### Screening crystals with the rock-salt structure for a given maximum zone-centre phonon frequency without LO shift

We look for a maximum zone-centre phonon frequency without LO shift of 304.5 cm⁻¹, within 10.0 cm⁻¹, among 9 crystals with the rock-salt structure. Each candidate is calculated in turn with LDA in GPAW 26.7.0. For each candidate, the volume per atom is already available from earlier work. The table lists them.

```
candidate  volume per atom (Å³)
ScGe                       19.6
ZrC                        12.4
HfC                        12.0
AgF                        13.7
TiGe                       16.3
TiC                         9.7
TaO                        10.6
SnAs                       22.7
PbSe                       27.4
```

In previous results for crystals with the rock-salt structure, the maximum zone-centre phonon frequency without LO shift is mostly lower when the volume per atom is larger. That trend guides which candidate to try. For HfC, the first candidate, the result is 457.8 cm⁻¹. That is above the target, so the next candidate has a larger volume per atom: TiGe, at 16.3 Å³. It gives 309.6 cm⁻¹. This crystal is the one that was looked for, so the search stops here.